**Which biaxial strain in the (0001) plane brings TiVWC2 (R3m) to the wanted density**

Here is how I looked for the biaxial strain in the (0001) plane that brings the density of TiVWC2 (R3m) to 8.80 g/cm³, within 0.03 g/cm³. All runs used PET-MAD-S 1.6 in UPET. The setup allows runs at 0, +1.2, +2.4 and +3.6 %, but not at any other setting.

At 0 %, the first result was 9.19 g/cm³. With the current value too high, and given that stretching a crystal usually lowers its density, the sensible next step was +2.4 %. It produced 8.89 g/cm³. The last two runs, joined by a straight line, point to roughly +3.1 %. I used +3.6 %, the closest available, and it gave 8.75 g/cm³. Neither of the adjacent settings +2.4 % and +3.6 % gets within the tolerance, although 8.80 g/cm³ lies between what they give. The best of them is +3.6 %, with 8.75 g/cm³. By linear interpolation the target would be reached at about +3.2 %, which is not one of the available settings.